Can one of 12 crystals of space group Imm2 reach a band gap of 2.094 eV? A match within 0.050 eV counts. We test candidates one after another with G0W0@PBEsol, run in VASP. The crystal structures were relaxed beforehand with a different method, PBE.

Here are the candidates with their mean atomic mass, which is already known.

| candidate | mean atomic mass (u) |
|---|---|
| Al2InAs3 | 66 |
| GaB2As3 | 53 |
| Ga3As2P | 65 |
| Ga2InP3 | 58 |
| AlGa2As3 | 65 |
| ScAlGaN3 | 31 |
| Al2GaAsP2 | 43 |
| AlGa2As2P | 58 |
| Al2GaAs3 | 58 |
| AlGa2Sb3 | 89 |
| GaIn2AsP2 | 73 |
| Ga2InN3 | 49 |

The choice follows a trend seen in earlier results for crystals of space group Imm2. In these crystals, the band gap mostly falls as the mean atomic mass rises. A higher mean atomic mass usually means a smaller band gap.

First up is Ga3As2P, with a band gap of 1.362 eV. To bring the value up, we need a lower mean atomic mass. Al2GaAsP2 has 43 u and gives 2.095 eV. That matches the target of 2.094 eV. The search ends here, after two runs.